A density of 6.330 g/cm³, to within 0.040 g/cm³, is sought among 10 crystals of space group C2/m that contain nitrogen. One candidate at a time is calculated with GFN1-xTB in tblite 0.8.0. Known values of the mean atomic mass are given for all candidates in the following table.

```json
[
  {"candidate": "Ti4MoN5", "mean atomic mass (u)": 36},
  {"candidate": "Ti5C2N3", "mean atomic mass (u)": 31},
  {"candidate": "V3CN2", "mean atomic mass (u)": 32},
  {"candidate": "HfTi5N6", "mean atomic mass (u)": 42},
  {"candidate": "ZrTi6N7", "mean atomic mass (u)": 34},
  {"candidate": "Ti2V2CN", "mean atomic mass (u)": 37},
  {"candidate": "Ti2CN", "mean atomic mass (u)": 30},
  {"candidate": "Ti2VCN2", "mean atomic mass (u)": 31},
  {"candidate": "Ti5CN4", "mean atomic mass (u)": 31},
  {"candidate": "Ti6CN5", "mean atomic mass (u)": 31}
]
```

Among crystals of space group C2/m that contain nitrogen, those with a higher mean atomic mass have mostly been found to have a higher density as well. The choice is guided accordingly.

Starting with Ti2CN, the result is 5.309 g/cm³. As the value lies below the target, Ti4MoN5 is selected, having a higher mean atomic mass of 36 u. It gives 6.368 g/cm³. The crystal looked for is thus identified, its result matching the target of 6.330 g/cm³.